Among 16 films with (11-20) faces, the search looks for an ionisation energy of 5.36 eV, allowing 0.10 eV. Each candidate is calculated separately with WC in SIESTA. The structures used here come from a prior relaxation with PBE. Known values of the band gap, from previous calculations, for all candidates:

```
candidate         crystal structure             film  band gap (eV)
AlInCdO4(11-20)                 R3m            6.7 Å            1.2
SiGe3Sn2(11-20)                P3m1  8.5 Å, H-capped            0.8
CaBe2CS(11-20)                 P3m1            6.9 Å            2.0
HfSiC2(11-20)                   R3m            8.3 Å            0.7
MgZnO2(11-20)                  P3m1            4.9 Å            2.3
Si5Ge(11-20)                   P3m1  3.9 Å, H-capped            2.1
AgSnTeSe(11-20)                 R3m            8.4 Å            0.2
AlGa2N3(11-20)                 P3m1            9.5 Å            1.8
In2CO(11-20)                    R3m            3.7 Å            0.5
InCuSeS(11-20)                 P3m1            6.0 Å            0.5
AlBSbAs(11-20)                  R3m            3.9 Å            1.2
BaPbSeS(11-20)                  R3m            4.5 Å            2.5
Li2TaNbO6(11-20)                R-3           10.4 Å            3.1
CdZnS2(11-20)                   R3m            4.0 Å            2.7
YAlO3(11-20)                   R-3c            8.0 Å            3.9
SiC(11-20)                 wurtzite  7.7 Å, H-capped            3.0
```

Earlier results for films with (11-20) faces show that those with a larger band gap mostly have a higher ionisation energy. This guides the choice of candidates.

The calculation for CaBe2CS(11-20) comes first and yields 3.31 eV.

The value is too low. The candidate YAlO3(11-20) has a larger band gap, 3.9 eV, and its result is 6.34 eV.

A straight line through the last two results puts the target at a band gap of about 3.3 eV. Of the remaining candidates, Li2TaNbO6(11-20) comes nearest (3.1 eV) and gives 6.77 eV.

The result for Li2TaNbO6(11-20) runs against the expected trend. The band gap does not fully determine the outcome. Further candidates follow. Since the value is above the target, the search moves to a smaller band gap. Si5Ge(11-20), at 2.1 eV, yields 5.04 eV.

Linear estimate from the last two results: a band gap of about 2.3 eV. The closest remaining candidate is MgZnO2(11-20), at 2.3 eV. Result: 5.39 eV.

This matches 5.36 eV within the tolerance. The search ends here.